## Search for a maximum zone-centre phonon frequency without LO shift target among crystals that contain lithium

Problem: which of 10 crystals that contain lithium has a maximum zone-centre phonon frequency without LO shift of 329.63 cm⁻¹ within 10.00 cm⁻¹? The maximum zone-centre phonon frequency without LO shift is calculated one candidate at a time with SevenNet-l3i5 in SevenNet. For each candidate, the bulk modulus is available from earlier calculations. The values are these:

\begin{tabular}{lrr}
\hline
candidate & structure & bulk modulus (GPa) \\
\hline
Li2TaSbO6 & P4/m & 144.37 \\
Li4NbZn3O8 & R-3m & 92.67 \\
LiIn3P2Te2 & P-4m2 & 31.89 \\
NaLiSe & half-Heusler & 26.50 \\
Li3VTe3S & R3m & 11.65 \\
Li2TaNbS6 & R-3 & 55.90 \\
NaLiBi2O6 & R3 & 52.77 \\
Li2PbTeO6 & R3 & 98.24 \\
CaLiAlAu & F-43m & 50.85 \\
LiInSe2 & P-4m2 & 30.95 \\
\hline
\end{tabular}

Rule from earlier results, limited to crystals that contain lithium: a higher bulk modulus mostly goes with a higher maximum zone-centre phonon frequency without LO shift. This rule guides the choice.

Run 1: Li2TaSbO6, 830.88 cm⁻¹. The value is above the target, which calls for a lower bulk modulus. LiIn3P2Te2, at 31.89 GPa, gives 322.90 cm⁻¹. With this result the crystal matches the target of 329.63 cm⁻¹ within the tolerance, and the search stops.